At which biaxial strain in the (001) plane does LaTaO4 (Cmc2_1) attain a volume per atom of 13.61 Å³, within 0.02 Å³? PBE calculations in SIESTA address this. The accessible settings are limited to -3.6, -2.4, -1.2 and 0 %.

The first run, at 0 %, gives 14.03 Å³. At this stage the result is too high. It is known that stretching a crystal usually gives it more volume. The search therefore moves to -2.4 %, which yields 13.73 Å³. From a straight line through the two latest results, the target lies near -3.4 %. We use -3.6 %, the closest setting, and obtain 13.62 Å³. Reaching 13.62 Å³ at -3.6 %, the calculation meets the target.

The table below collects every run reported here, ordered as carried out.

| strain (%) | volume per atom (Å³) |
|---|---|
| 0 | 14.03 |
| -2.4 | 13.73 |
| -3.6 | 13.62 |